The question is at which biaxial strain in the (0001) plane the minimum direct gap of Se (P3_121) reaches 1.680 eV, within 0.010 eV. Calculations with LAK in VASP 6.6.1 answer it. Structures were not relaxed in this step. They had been relaxed beforehand with r2SCAN+D3(BJ). Runs are possible only at the following settings: 0, +1, +2 and +3 %.

A first run at 0 % gives 1.510 eV.

Run 1 used the outermost setting. The value was below the target. Settings past this end do not exist. The search therefore continues inward with +2 %. This run gives 1.681 eV.

This value is within the tolerance around the target of 1.680 eV. The search is complete after two runs.